# On the biaxial strain in the (0001) plane required for a prescribed strain normal to the plane of HfSnO3 (R-3)

This study seeks the biaxial strain in the (0001) plane that brings the strain normal to the plane of HfSnO3 (R-3) to -1.6 %, within 0.3 %, by means of r2SCAN+rVV10 calculations with VASP. The available runs are restricted to settings of -3, -1.5, +1.5 and +3 %.

A first calculation is made at -1.5 %, giving 1.4 %. The current value is too high. As a crystal that is stretched in a plane usually gets thinner across it, the appropriate next setting is +1.5 %, for which the calculation returned -1.6 %. The result agrees with the target of -1.6 % within the tolerance, which concludes the search.